Target change in volume per atom in point defects in crystals that contain phosphorus

Which of 8 point defects in crystals that contain phosphorus has a change in volume per atom within 0.100 % of 7.554 %? Candidates are calculated one by one with PBEsol+D3 in GPAW 26.7.0.

For each candidate, the distance to the site's neighbours from earlier calculations is given below.

```
candidate     crystal structure                                                             defect  mean distance to neighbours (Å)
Al2BAsP2                  I-4m2                                         Si-doped, cell of 30 atoms                           2.3556
GaB2P3                   Cmc2_1                                                             25% Si                           2.2258
LiHgP                       R3m  Cu-doped, +3% biaxial strain in the (111) plane, cell of 24 atoms                           2.4764
AlGa2InP4                    Cm                                                             25% Ge                           2.4167
Al2Ga2Sb2AsP                 Pm                                                             25% Si                           2.5223
AlGa3P4                   P-43m                                                           16.7% Hg                           2.4651
Al2AsP                      R3m                   25% Ge, −1.2% biaxial strain in the (0001) plane                           2.4372
Ga2In4As3P3                P3m1                                                           16.7% Se                           2.5565
```

The candidates are point defects in crystals that contain phosphorus. For such point defects in crystals that contain phosphorus, earlier results link a larger distance to the site's neighbours with a smaller change in volume per atom in most cases. The choice relies on this link.

The first calculation, for AlGa3P4 with 16.7% Hg, yields a change in volume per atom of 1.966 %. Below target. Next is GaB2P3 with 25% Si, chosen for its smaller distance to the site's neighbours (2.2258 Å), with the result 7.564 %. At 7.564 %, GaB2P3 with 25% Si reaches the target. In total, two runs were needed.